The aim here is to find the biaxial strain in the (001) plane at which the minimum direct gap of Mg3ZnO4 (Cmmm) reaches 3.00 eV, within 0.02 eV. This is done with calculations using AM05 in SIESTA 5.4.2. It should be kept in mind that runs are possible only at -1.2, 0, +1.2 and +2.4 %.

Starting at -1.2 %, the calculated value is 3.41 eV. Since the first result was too high and it came from the setting at the very end of the range, the search had to move in the only direction left. This led to 0 %, which gave 3.30 eV. Drawing a straight line through the last two results puts the target at about +3.3 %. The closest available setting is +2.4 %, and there the value is 3.01 eV. This meets the target of 3.00 eV within the tolerance, and the search ends.